## Tuning the maximum atomic spin moment of NbFe2 (P6_3/mmc) through the biaxial strain in the (0001) plane

Using PBE in VASP, we search for the biaxial strain in the (0001) plane that gives NbFe2 (P6_3/mmc) a maximum atomic spin moment of 1.423 μB, within 0.008 μB. The choice is limited to -1, 0, +1 and +2 %, because runs were possible only at these settings.

The search begins at 0 %, and the result there is 1.377 μB. This lies below the target. To find out which way to go, a second run is made at +2 %, and it gives 1.467 μB. A straight line through the last two runs reaches the target at about +1.0 %. The nearest available setting is +1 %, which gives 1.419 μB. This is within the tolerance, so the search ended after three runs.